**Search among crystals of space group Cmmm for a specified Fermi velocity**

Among 11 crystals of space group Cmmm, a crystal with a Fermi velocity of 5.23 ×10⁵ m/s ± 0.08 ×10⁵ m/s is sought. Candidates are calculated one after another using Quantum ESPRESSO 7.5 at the PBEsol level. For each candidate, the mean nearest-neighbour distance has been obtained in earlier calculations. These values are listed here.

| candidate | mean nearest-neighbour distance (Å) |
|---|---|
| HfTiSi2 | 2.63 |
| NbAl3 | 2.73 |
| TiNbMo2 | 2.69 |
| Cr3Ge | 2.41 |
| Fe3Co | 2.42 |
| HfSi | 2.72 |
| AgIr | 2.70 |
| Fe2CoPt | 2.58 |
| IrRu | 2.66 |
| VW | 2.62 |
| TaAl3 | 2.73 |

Earlier results for crystals of space group Cmmm show that those with a larger mean nearest-neighbour distance mostly have a higher Fermi velocity. This is used to guide the choice of candidates. The search begins with HfTiSi2, giving 4.05 ×10⁵ m/s. To bring the value up, the next pick had a larger mean nearest-neighbour distance. It was NbAl3, whose mean nearest-neighbour distance was 2.73 Å, and the result was 5.22 ×10⁵ m/s. The value falls within the tolerance, so the search was stopped at this crystal.